## Searching crystals that contain gallium for a target formation energy

Which of 11 crystals that contain gallium has a formation energy of -1.3518 eV/atom, within 0.1000 eV/atom? We calculate the formation energy one candidate at a time with rSCAN in GPAW 26.7.0. The following table gives the volume per atom of the candidates, taken from earlier calculations.

```
candidate         structure  volume per atom (Å³)
Ga2CS                  P3m1                16.270
Sc6Ga2O               Fm-3m                18.540
GaCuS2                I-42d                18.733
Ga2AsP                  R3m                21.696
Nb3Ga                 Pm-3n                17.105
GaBSbP                 P3m1                19.276
LaYGa2O6                R32                11.511
GaInCu2O4             P-3m1                12.281
AgGaS2                I-42d                21.641
AlGa2Co2              P-3m1                13.355
LaGaO3     cubic perovskite                11.837
```

Earlier results for crystals that contain gallium suggest a rule of thumb. If the volume per atom is larger, the formation energy is mostly higher as well, and this steers the search. We begin with Nb3Ga and obtain a formation energy of -0.2408 eV/atom. We need a lower result, so we take AlGa2Co2, with a smaller volume per atom of 13.355 Å³. The calculation gives -0.2431 eV/atom. Since the value is too high, we try LaYGa2O6, which has a smaller volume per atom (11.511 Å³). It gives -2.9519 eV/atom. From the last two points, a straight line gave about 12.600 Å³ for the volume per atom at the target. GaInCu2O4, with 12.281 Å³, was nearest among those left and gave -1.3669 eV/atom. The search therefore ends with this crystal as the one we are looking for.